Target: a formation energy of −0.3929 eV/atom, within 0.0900 eV/atom, among 11 crystals of space group I-4. Candidates are computed one by one using PBE in GPAW 26.7.0. The mean atomic mass is already known for all candidates:

| candidate | mean atomic mass (u) |
|---|---|
| ZnCdSn2Sb4 | 113 |
| BaNiSnTe4 | 118 |
| K2CdSiSe4 | 67 |
| SrZrSnPbO6 | 60 |
| LaScTaNbO8 | 49 |
| Cu2GePbSe4 | 90 |
| AlInCdTe4 | 109 |
| Al5Sb4As | 70 |
| GaCuBSe4 | 66 |
| Zn2WMoO8 | 45 |
| ZrHfGe2O8 | 45 |

For crystals of space group I-4, earlier results mostly pair a higher mean atomic mass with a higher formation energy, and this guides the search. The first candidate is ZrHfGe2O8, with a formation energy of −2.5319 eV/atom. Too low. Next is AlInCdTe4, with the higher mean atomic mass of 109 u, giving −0.4287 eV/atom. That is within tolerance. This crystal is the one looked for, and the search ends.